### The shear strain between [0001] and [11-20] at which BaSrO2 (R-3m) reaches a desired mean nearest-neighbour distance

This search asks which shear strain between [0001] and [11-20] gives BaSrO2 (R-3m) a mean nearest-neighbour distance of 2.623 Å, to within 0.001 Å. Each step is a rigid-ion Morse calculation in LAMMPS 22 Jul 2025. We can compute the crystal only at 0, +0.75, +1.5 and +2.25 %.

We start at 0 % and obtain 2.630 Å. No setting lies past the first one, and that first run gives a value that is too high. The search therefore turns to the remaining side and tries +1.5 %, which produces 2.614 Å.

A straight line through the last two runs reaches the target at about +0.66 %. The nearest available setting is +0.75 %, and it gives 2.622 Å. This one is within the tolerance, and the search finishes.